Finding the biaxial strain in the (0001) plane that gives Pb5Se2S3 (R-3m) a target volume per atom

The task is to find the biaxial strain in the (0001) plane at which Pb5Se2S3 (R-3m) has a volume per atom of 27.32 Å³, to within 0.05 Å³. The calculations use PBEsol in Quantum ESPRESSO 7.5. Our choice is restricted to 0, +1.5, +3 and +4.5 %, because these are the only settings at which a run can be done.

We begin with 0 %, which gives 26.68 Å³. The value so far is too low. Since stretching a crystal usually gives it more volume, the next run uses +1.5 %, which gives 27.03 Å³. Fitting a straight line through the last two results gives about +2.7 %. The next run is at +3 %, as close as we can get, and it gives 27.33 Å³. This matches the target of 27.32 Å³ within the tolerance, so the search stops after three runs.